Screening crystals of space group P3m1 by maximum zone-centre phonon frequency without LO shift

Of 13 crystals of space group P3m1, we looked for one with a maximum zone-centre phonon frequency without LO shift of 304.0 cm⁻¹ to within 20.0 cm⁻¹, calculating the maximum zone-centre phonon frequency without LO shift with SevenNet-l3i5 in SevenNet 0.13.0 for one candidate at a time.

Each candidate's bulk modulus, taken from earlier calculations, is given in the table.

```
candidate,bulk modulus (GPa)
TaSi7Ge4C4,116.00
In6As5P,49.66
WSiC2,244.42
Al3NiAg,114.01
Ta2CrWP4,187.81
GaB2SbP2,88.28
MgCd5Se3S3,48.93
AlBBiAs,51.39
ScGaInN3,184.77
Mg4SiSnO8,101.01
TaWC,220.26
MgZnO2,120.04
MgZn2CdSe4,47.96
```

In earlier results for crystals of space group P3m1, the maximum zone-centre phonon frequency without LO shift was mostly higher when the bulk modulus was higher. The candidates were chosen with this in mind.

First, WSiC2 was calculated and gave 917.8 cm⁻¹. This was too high, so the next candidate had a lower bulk modulus: AlBBiAs, at 51.39 GPa. It gave 587.1 cm⁻¹. The value exceeded the target, so we moved to a lower bulk modulus and took MgZn2CdSe4 (47.96 GPa), which gave 283.0 cm⁻¹. This was too low, so the next candidate had a higher bulk modulus: In6As5P, at 49.66 GPa. It gave 310.8 cm⁻¹. In6As5P met the target with 310.8 cm⁻¹, after four runs.